Question: at which thickness of a film with (110) faces does the minimum direct gap of PbSe (rock salt) reach 1.06 eV, within 0.05 eV? Answered with rSCAN calculations in VASP 6.6.1. The crystal structures had been relaxed with PBE before these calculations. Only the settings 4.4, 8.8, 13.2 and 17.6 Å are open for runs.

At 13.2 Å the calculation gives 1.20 eV. Too high. One run does not show which way to go, so a second run is made at 17.6 Å: 1.05 eV. This is within the tolerance, so the search ends.